The pressure at which the lattice parameter c of CuSn3 (C2/m) reaches 8.14 Å, within 0.01 Å, is sought by calculations with LDA in SIESTA. No settings other than 0, 2, 4 and 6 GPa were considered in the runs.

Starting at 6 GPa, a value of 8.03 Å is obtained. It is known that pressure usually shortens the lattice parameters. As the current value is too low, 2 GPa is run next and gives 8.14 Å. The target is thus met within the tolerance after two runs.